## Finding the biaxial strain in the (0001) plane that gives BN (wurtzite) a chosen minimum direct gap

For BN (wurtzite), the question is which biaxial strain in the (0001) plane gives a minimum direct gap of 9.730 eV within 0.010 eV. It is answered with HSE06@PBE calculations, run in GPAW. Structural relaxation had been done earlier, with PBE. Only the settings 0, +0.5, +1 and +1.5 % are available for runs.

The search starts at 0 %, with a result of 9.907 eV. The search began at the edge of the available settings, where the result came out too high. This leaves one direction open, and the run with +1 % gives 9.732 eV. Since this falls within the tolerance, the search is complete after two runs.